# Search over biaxial strain in the (0001) plane for a target minimum direct gap of WMoS4 (P-6m2)

The question is which biaxial strain in the (0001) plane brings the minimum direct gap of WMoS4 (P-6m2) to 1.32 eV within 0.02 eV. It is answered by runs with PBE+D3(BJ) in VASP. The available settings are limited to -2, -1, 0, +1 and +2 %.

The first run, at 0 %, gives 1.55 eV. This is above the target. To learn which way to go, a second run is made at -1 %. It gives 1.67 eV. A straight line through the last two runs reaches the target near +1.9 %. The nearest available setting is +2 %, which gives 1.33 eV. The result is close enough to the target. No further runs are needed.